At which biaxial strain in its plane does the mean nearest-neighbour distance of W2Mo2Te4Se3S (single layer) reach 2.582 Å, within 0.001 Å? I answer this with Stillinger-Weber calculations in LAMMPS. In this workflow I am limited to the settings 0, +0.5, +1 and +1.5 %.

At 0 %, the first calculation yields 2.561 Å.
At this point the result was too low. It is known that stretching a crystal usually moves its atoms apart, so the next run used +1 % and gave 2.575 Å.
From the last two runs, a linear estimate gives roughly +1.50 %. I use +1.5 %, as close as the settings allow, and get 2.582 Å.
This result is close enough to the target of 2.582 Å, and I end the search after three runs.